A search among crystals of space group Imm2 for a given shear modulus

One of 10 crystals of space group Imm2 with a shear modulus of 28 GPa, within a tolerance of 1 GPa, is sought. The candidates are calculated in turn with PET-MAD-S 1.6+D3(BJ), using UPET. Earlier calculations provide the mean nearest-neighbour distance for every candidate. These values are collected in the following table.

```
candidate   mean nearest-neighbour distance (Å)
Cd4HgTe4Se                                2.752
W2TeSe3                                   2.559
Al5SbAs3P                                 2.455
Zn5TeSeS3                                 2.381
YScInN3                                   2.289
Mo2TeSe3                                  2.555
GaIn4As5                                  2.555
BaSrBi                                    3.489
In7P6N                                    2.433
Ga3SbAsP                                  2.449
```

The choice is guided by a trend seen in earlier results for crystals of space group Imm2: among them, a larger mean nearest-neighbour distance mostly goes with a lower shear modulus. The search begins with BaSrBi, and its shear modulus is found to be 19 GPa. The value is too low. The next candidate is therefore Cd4HgTe4Se, whose mean nearest-neighbour distance is smaller, at 2.752 Å, and for which 12 GPa is obtained. The result for Cd4HgTe4Se moved away from the target, contrary to the rule of thumb, so the mean nearest-neighbour distance evidently does not account for everything. The search is continued. To raise the result, a crystal with a smaller mean nearest-neighbour distance is required, and Mo2TeSe3, with 2.555 Å, is selected. It gives 33 GPa. A straight line through the last two points meets the target at a mean nearest-neighbour distance of about 2.602 Å. The candidate nearest to this among those left is W2TeSe3 (2.559 Å), which gives 28 GPa. This crystal meets the target of 28 GPa within the tolerance and is thus the one that was sought. The search required four runs.